Among 11 crystals of space group P-6m2, one with a density of states near the Fermi level of 0.47 states/eV per atom is sought. The tolerance is 0.01 states/eV per atom. Candidates are calculated one after another with optB86b-vdW in VASP.

Earlier calculations give the volume per atom for every candidate. They are listed below.

| candidate | volume per atom (Å³) |
|---|---|
| Ta2W3C5 | 10.858 |
| TaVN2 | 9.648 |
| NbWS4 | 18.662 |
| ReAsF | 14.847 |
| Ti4ZnSnN2 | 13.642 |
| NbVN2 | 9.594 |
| NbWTe4 | 26.007 |
| V2W3C5 | 10.005 |
| In2Ni3Ag | 16.731 |
| Nb5C2N3 | 11.246 |
| TaNb3N4 | 10.966 |

Within crystals of space group P-6m2, the density of states near the Fermi level is mostly higher where the volume per atom is larger. This rule from earlier results directs the search.

The first run is for TaVN2. It gives 0.31 states/eV per atom.

This is below the target. The next crystal is Ti4ZnSnN2, whose volume per atom of 13.642 Å³ is larger. It gives 0.59 states/eV per atom.

A linear estimate gives about 11.930 Å³ for the volume per atom. Among the remaining crystals, Nb5C2N3 at 11.246 Å³ is nearest. It gives 0.47 states/eV per atom.

The tolerance is met. The search ends after three runs.